# Matching a wanted formation energy within a set of crystals that contain tellurium

The target is a formation energy of -0.4136 eV/atom, within 0.0100 eV/atom. There are 16 crystals that contain tellurium to choose from. Each is calculated in turn with r2SCAN in VASP. All candidates have a known mean atomic mass. The table gives these values.

| candidate | mean atomic mass (u) |
|---|---|
| Sc6FeTe2 (P-62m) | 64.53 |
| NaIn2CuTe2Se2 (C2) | 91.16 |
| Cd2Hg3Te3Se2 (Cm) | 136.73 |
| ScGeBiTe2S2 (Pmm2) | 92.27 |
| HgPb2TeSe2 (Immm) | 150.09 |
| Zn2Cd2Te2SeS (Pmm2) | 90.23 |
| ScGeBiTe4 (Cmme) | 119.57 |
| Ba4Te3S (Pm-3m) | 120.52 |
| Pb4TeS3 (R-3m) | 131.57 |
| Pt5Te4 (P2_1/c) | 165.09 |
| CoPd3Te2Se2 (P3m1) | 98.92 |
| CuRh2Te4 (spinel) | 111.40 |
| Cd5Te4Se (I4/mmm) | 115.14 |
| MgSnPbTe3 (P3m1) | 122.17 |
| Pb4Te2SeS (Pm) | 149.38 |
| Cd5TeSe3S (Imm2) | 95.86 |

For crystals that contain tellurium, earlier results link the mean atomic mass and the formation energy. A higher mean atomic mass mostly means a higher formation energy. The choice of candidates follows this rule. Zn2Cd2Te2SeS is the first candidate. It gives -0.6537 eV/atom. The result is below the target. The next choice is CuRh2Te4, with a higher mean atomic mass of 111.40 u. It gives -0.4112 eV/atom. This matches the target of -0.4136 eV/atom. The search stops with this crystal.